# Identification of a crystal with a specified band gap among crystals of three elements

The objective was a band gap of 0.6 eV, within 0.1 eV, from one of 13 crystals of three elements. Candidates were calculated one after another in the unnamed code with r2SCANh. The structures were not relaxed in these runs. They had been relaxed earlier with PBE.

The candidates and their known mean atomic mass were as follows.

```
candidate  structure  mean atomic mass (u)
ZnSnO3           R-3                  46.4
GaAlN2            Cm                  31.2
NaMnO2          C2/m                  27.5
NaLiTe        P4/nmm                  52.5
Sr3SiSe         P3m1                  74.0
CaMnF4        I4/mcm                  28.5
Co3IrSi4          R3                  60.2
ScInN2          R-3m                  46.9
Ga2AsP          P3m1                  61.3
NaAuTe        P4/nmm                 115.9
ScInN2            C2                  46.9
Zn4SeS3         P3m1                  54.6
Si10GeC           Cm                  30.5
```

The choice was guided by earlier results for crystals of three elements, among which a higher mean atomic mass mostly went with a smaller band gap.

1. The initial candidate, ZnSnO3, yielded a band gap of 2.8 eV.
2. With the result too high, the search moved to a higher mean atomic mass: Sr3SiSe (74.0 u), which gave 1.3 eV.
3. Since the value exceeded the target, NaAuTe was chosen for its higher mean atomic mass of 115.9 u. The result was 0.6 eV.

The result met the target of 0.6 eV within the tolerance, so this was the crystal being sought.